Target: an effective electron mass of 1.05 mₑ within 0.08 mₑ, among 11 crystals of space group I-4. Each candidate is calculated in turn with PBEsol in GPAW. The table lists the band gap of each candidate, as obtained in earlier calculations.

| candidate | band gap (eV) |
|---|---|
| SrCaTiSnO6 | 3.1 |
| ZnHgSiSe4 | 1.0 |
| BaCdWMoO8 | 2.6 |
| CaGa2Se4 | 2.1 |
| BaMgWMoO8 | 3.2 |
| SrCaScVO6 | 1.5 |
| ZnAu2SiS4 | 0.6 |
| Ca2TiGeN4 | 2.8 |
| BaCaWMoO8 | 3.7 |
| BaSrWMoO8 | 3.9 |
| AlGaHgTe4 | 1.1 |

Earlier results for crystals of space group I-4 show that a larger band gap mostly goes with a larger effective electron mass. This guides the choice among the candidates. Starting with CaGa2Se4 gives 0.24 mₑ. The result is too low, so BaMgWMoO8 follows, with a larger band gap of 3.2 eV. It yields 1.58 mₑ. A straight line through the last two results puts the target at a band gap of about 2.8 eV. Of those left, Ca2TiGeN4 comes nearest (2.8 eV) and gives 1.01 mₑ. This crystal meets the target 1.05 mₑ within the tolerance and ends the search after three runs.